We want the mean nearest-neighbour distance of HfSnO3 (cubic perovskite) to be 2.17 Å, within 0.01 Å, and vary the pressure to get there. The calculations use PET-OMAD-S in UPET 0.3.1. Only the following settings can be run: 0, 3, 6 and 12 GPa.

We start at 0 GPa and obtain 2.22 Å.

The value so far is too high. Since pressure usually brings the atoms closer together, the next setting should lie on the side that corrects this, so the next run uses 3 GPa. It gives 2.20 Å.

A straight line through the last two runs reaches the target at about 7.5 GPa. The nearest available setting is 6 GPa, which gives 2.19 Å.

The linear estimate from the last two runs is about 12.0 GPa. The nearest setting that can be used is 12 GPa. It gives 2.17 Å.

That is close enough to the target 2.17 Å, and the search ends after four runs.